**Crystals that contain strontium: locating a crystal with a chosen band gap**

We look among 12 crystals that contain strontium for one with a band gap of 6.863 eV, within 0.100 eV. The band gap is calculated for one candidate at a time, with PBEsol in the unnamed plane-wave code.

For each candidate, the formation energy is known from earlier calculations. The values are as follows.

| candidate | structure | formation energy (eV/atom) |
|---|---|---|
| Sr3Si2P4 | C2/c | -0.9039 |
| SrCaSn2O6 | P4/mmm | -2.2149 |
| Sr4TeS3 | Pm-3m | -2.0103 |
| Sr2NbBiO6 | Pmm2 | -2.4166 |
| SrCuSO | Cmcm | -1.4024 |
| SrHfTiPbO6 | Pmmm | -2.8721 |
| SrMnSeO6 | P312 | -1.7242 |
| SrBiAsO6 | P312 | -1.6216 |
| Sr2ZrHfO6 | P4/mcc | -3.3929 |
| BaSrMn2F12 | R-3m | -3.0247 |
| Sr2NbBiO6 | Amm2 | -2.4244 |
| Sr2CaF6 | Immm | -3.9465 |

Among crystals that contain strontium, those with a higher formation energy mostly have a smaller band gap, according to earlier results. The search uses this trend. We start with BaSrMn2F12. It gives 2.280 eV. Since the value is too low, we try Sr2CaF6. Its formation energy of -3.9465 eV/atom is lower. The result is 6.933 eV. The result is close enough to 6.863 eV, so this is the crystal looked for.